**Adjustment of pressure to reach a chosen density of states near the Fermi level for FeO (I-4m2)**

Calculations with revPBE in SIESTA 5.4.2 serve to establish the pressure at which FeO (I-4m2) attains a density of states near the Fermi level of 1.120 states/eV per atom, within 0.005 states/eV per atom. Structural relaxation preceded the calculations and was carried out with LDA. The available runs are restricted to the settings 0, 1.5, 3, 4.5 and 6 GPa.

Starting at 3 GPa, the calculation returns 1.104 states/eV per atom. The result lies below the target. To establish the direction, a second calculation is carried out at 6 GPa, which yields 0.988 states/eV per atom. Since the last step increased the distance to the target, the setting is changed to 1.5 GPa, on the opposite side. The result is 1.130 states/eV per atom. Neither 1.5 GPa nor 3 GPa, which are neighbours among the available settings, gives a result within the tolerance, although the target of 1.120 states/eV per atom lies between them. The nearest is 1.5 GPa with 1.130 states/eV per atom. Interpolating linearly, the target would be reached at about 2.1 GPa.

A record of all runs, in the sequence performed, is given in the table below.

| pressure (GPa) | DOS within 0.4 eV of the Fermi level (states/eV per atom) |
|---|---|
| 3 | 1.104 |
| 6 | 0.988 |
| 1.5 | 1.130 |